# Finding the biaxial strain in the (010) plane that gives SiGeSn2O8 (Cmmm) a set minimum direct gap

Target: a minimum direct gap of 4.451 eV for SiGeSn2O8 (Cmmm), within 0.020 eV. Calculations with PBE0@PBE in GPAW search over biaxial strain in the (010) plane. All crystal structures had first been relaxed with PBEsol. Runs can be made at -1.5, -1, -0.5 and 0 % and at no other settings.

The first run, at 0 %, gives 4.017 eV.

The first run used the extreme setting and gave a value that is too low, so only settings on one side remain. The next is -1 %, which gives 4.304 eV.

A linear estimate from the last two runs puts the target near -1.51 %. The closest setting, -1.5 %, yields 4.450 eV.

This is within tolerance of the target, 4.451 eV, and the search ends after three runs.